Which of 11 films with (010) faces that contain oxygen has an electron affinity of 4.0 eV, within 0.2 eV? The electron affinity is calculated with r2SCAN in GPAW, one candidate at a time.

Earlier calculations give the band gap of each candidate, as listed below.

```
candidate       crystal structure    film  band gap (eV)
TaAsO(010)                 P2_1/c   5.6 Å          0.303
TiGeO4(010)                  Cmmm   9.6 Å          1.153
Bi2O3(010)                 P2_1/c   8.1 Å          2.959
GeSe2O6(010)               P2_1/c   7.0 Å          3.802
V2O5(010)                    Pmmn  11.6 Å          1.443
ZnWO4(010)                   P2/c  11.4 Å          3.386
Ta2O5(010)                   Cmmm  19.5 Å          1.393
Ba2TaBiO6(010)               C2/m  12.2 Å          2.845
MgV2O6(010)                  C2/m   5.2 Å          2.941
MgHf2O5(010)                 Cmcm  10.3 Å          4.048
TiSiO4(010)                  Cmmm  15.7 Å          1.290
```

For films with (010) faces that contain oxygen, earlier results show that the electron affinity is mostly smaller when the band gap is larger, so the next candidate is chosen with that in mind.

The search starts with MgHf2O5(010), which gives 3.3 eV.

Since the value is too low, ZnWO4(010) follows, with its smaller band gap of 3.386 eV. The result is 4.0 eV.

This crystal meets the target within the tolerance, which ends the search.